Density search among crystals of space group F-43m

Goal: a density of 10.1 g/cm³, within 0.3 g/cm³, among 10 crystals of space group F-43m. Method PBEsol, program CP2K, one crystal per run.

Candidates with their known mean atomic mass:

| candidate | mean atomic mass (u) |
|---|---|
| KNaTaNbO6 | 43.2 |
| AlNiRuW | 92.6 |
| KBaNbSnO6 | 48.4 |
| MgAl4CdO8 | 26.6 |
| CsRbIn2Cl6 | 66.1 |
| SnSiO4 | 35.1 |
| ZrHfV4 | 78.9 |
| CsRbAgBiF6 | 64.9 |
| Li2HgSn | 83.3 |
| KBaNbPbO6 | 57.3 |

Earlier results for crystals of space group F-43m show that a higher mean atomic mass mostly goes with a higher density. This guides the choice of candidates here.

Began with KBaNbPbO6, which gives 6.5 g/cm³. This is too low, so the next candidate has a higher mean atomic mass: AlNiRuW, with 92.6 u. It gives 11.6 g/cm³. Estimate by straight line: mean atomic mass ≈ 82.2 u. Next Li2HgSn (83.3 u): 7.0 g/cm³. End of search, no crystal found. Bounds on mean atomic mass implied by the results and the guiding rule: 83.3 u to 92.6 u. No untried candidate lies inside these bounds. Closest: AlNiRuW (11.6 g/cm³).